We want the biaxial strain in the (0001) plane at which the in-plane stress of Zn3HgS4 (P3m1) reaches 0.826 GPa, within 0.200 GPa. Stillinger-Weber calculations in LAMMPS answer this. The runs exist for -1.5, -0.75, +0.75 and +1.5 %, and for no other settings.

Run one uses −1.5 % and yields −1.478 GPa. Physics points the way here: more stretching needs more tensile stress. With the value too low, we pick +0.75 %. The result is 0.936 GPa. This meets the target of 0.826 GPa. The search ends.